We ask which of 12 crystals of space group P3m1 that contain antimony has an elastic constant C11 of 49.6 GPa, within 3.0 GPa. The elastic constant C11 is calculated with SevenNet-0 in SevenNet, one candidate at a time. Each candidate's volume per atom is known from earlier calculations. These values are shown below.

```
candidate    volume per atom (Å³)
Al2GaSb2As                 27.750
In3TlSb4                   37.205
Al3GaSb2As2                26.859
Al2In4Sb5P                 32.444
AlBSbN                     14.021
Cd2SbBr                    36.190
Al2GaSb3                   30.225
PdPtSbI                    22.907
Al3Sb2As                   27.832
AlGa2Sb3                   30.168
CoCuSbP                    15.732
GaInSb2                    33.286
```

Among crystals of space group P3m1 that contain antimony, a larger volume per atom has mostly gone together with a lower elastic constant C11 in earlier results, and the search makes use of this.

The first candidate is PdPtSbI, and its elastic constant C11 comes out as 109.6 GPa. Since the value is too high, we move to a crystal with a larger volume per atom, namely Cd2SbBr at 36.190 Å³. Its result is 44.0 GPa. Fitting a straight line to the last two results places the target at a volume per atom of about 35.056 Å³. Among those left, GaInSb2 with 33.286 Å³ comes closest, and the calculation returns 51.1 GPa. Since this result falls within the tolerance, this is the crystal that was sought, found after three runs.